## Screening of crystals of space group Immm for a target bulk modulus

To identify a crystal with a bulk modulus of 156.75 GPa (tolerance 6.00 GPa) among 11 crystals of space group Immm, PET-OMat-S calculations were run in UPET 0.3.1 for one candidate at a time.

Values of the mean nearest-neighbour distance from earlier calculations are given for all candidates in the table that follows.

```
candidate   mean nearest-neighbour distance (Å)
NiCuAg2Sn2                                2.692
CoNi4Si10                                 2.325
VCu2                                      2.477
Ti2VCN2                                   2.095
Zr4NbN5                                   2.274
V2MoSnO8                                  1.973
Co2PtGe6                                  2.474
Sc2AlN3                                   2.140
Ti4NbN5                                   2.124
Hf4NbN5                                   2.238
PdW2B2                                    2.090
```

For crystals of space group Immm, previous results indicated that a larger mean nearest-neighbour distance was mostly accompanied by a lower bulk modulus. This trend was used to choose the next candidate.

1. The initial candidate, Hf4NbN5, gave a bulk modulus of 260.74 GPa.
2. The next candidate, VCu2, was chosen for its larger mean nearest-neighbour distance of 2.477 Å, because the previous value was too high. It gave 160.46 GPa.

This value agreed with the target of 156.75 GPa within the tolerance, and the crystal was taken as the one sought.